At which biaxial strain in the (11-20) plane does the volume per atom of AlP (NiAs type) reach 15.752 Å³, within 0.020 Å³? To answer this I ran calculations with HSE06 in the unnamed code. Please keep in mind that the runs are restricted to -2.25, -1.5, -0.75 and 0 %.

The starting point was 0 %, where the result was 15.897 Å³.

It is known that stretching a crystal usually gives it more volume. As the value was too high, the next run used -0.75 %, and the result was 15.744 Å³. As this is within the tolerance, no further runs were needed. The search took two runs in total.